Which of 13 crystals that contain indium has a band gap of 1.9 eV, within 0.1 eV? I calculated the band gap with WC in GPAW 26.7.0, one candidate at a time. The crystal structures come from an earlier relaxation with r2SCAN. The table below gives the known mean atomic mass of every candidate.

| candidate | structure | mean atomic mass (u) |
|---|---|---|
| InAuO2 | R-3m | 85.9 |
| Al3In3WO12 | R3 | 42.2 |
| In2AsN | Cm | 79.6 |
| AlIn5Sb2As4 | Pmm2 | 95.4 |
| ScGa2InO6 | R3 | 39.5 |
| Ba4NbInO8 | C2/m | 63.2 |
| In2SbAs | Cm | 106.6 |
| AlGaInSb3 | Cm | 96.1 |
| TaInPt | half-Heusler | 163.6 |
| In3As2P | Imm2 | 87.5 |
| AlGaInN3 | Cm | 42.3 |
| InAgW2O8 | P2/c | 59.9 |
| InAgSe2 | I-42d | 95.2 |

For crystals that contain indium, earlier results indicate that a higher mean atomic mass mostly goes with a smaller value of band gap, and I chose the candidates with this in mind. A first run for In3As2P gives 0.0 eV. Too low, so I looked for a lower mean atomic mass and took ScGa2InO6 (39.5 u). The result is 2.7 eV. A straight line through the last two results puts the target at a mean atomic mass of about 53.7 u. Of the remaining candidates, InAgW2O8 comes closest (59.9 u), and it gives 1.9 eV. This crystal is the one I was looking for.